Search over number of layers for a set electron affinity of LiHO (P4/nmm)

Goal for LiHO (P4/nmm): find the number of layers that gives an electron affinity of 0.796 eV, to within 0.006 eV. Runs are done in CP2K at the PBE level. Geometries come from an earlier relaxation with r2SCAN+D3(BJ). Calculations are limited to 1, 2, 3 and 5 layers.

At 3 layers the result is 0.704 eV.
The value is below the target. To learn the direction, 2 layers is tried next and gives 0.714 eV.
Moving further in the same direction, to 1 layer, gives 0.799 eV.
This meets the target of 0.796 eV. Search ends.